I used r2SCAN in the unnamed plane-wave code to find which of 10 crystals of space group Cmcm that contain sulfur reaches a minimum direct gap of 2.29 eV. The tolerance was 0.06 eV, and each run covered one candidate. Each candidate's formation energy is known from earlier calculations, as follows:

| candidate | formation energy (eV/atom) |
|---|---|
| BiPS4 | -0.305 |
| ThCuAgS3 | -1.190 |
| ThNaCuS3 | -1.624 |
| BaCdSO | -1.846 |
| BaMgSO | -2.494 |
| SrPtS2O | -1.183 |
| BaCaSO | -2.538 |
| CaSO4 | -2.399 |
| KAuS | -0.892 |
| BaZnSO | -2.062 |

Earlier results tell us something about crystals of space group Cmcm that contain sulfur. When the formation energy is higher, the minimum direct gap is mostly smaller. I relied on that. I started with CaSO4, which gives 7.42 eV. The result is above the target. I moved to a crystal with a higher formation energy, BiPS4 with -0.305 eV/atom. It comes out at 1.68 eV. That is too low. So the next candidate has a lower formation energy: KAuS, at -0.892 eV/atom. It gives 2.64 eV. The short answer is that the search found nothing. In total it took three runs. Based on what we computed and on the search rule, the formation energy we need lies between -0.892 eV/atom and -0.305 eV/atom. I went through the candidates we had not tried yet. None of them has a formation energy in that range. The best we got was 2.64 eV, for KAuS.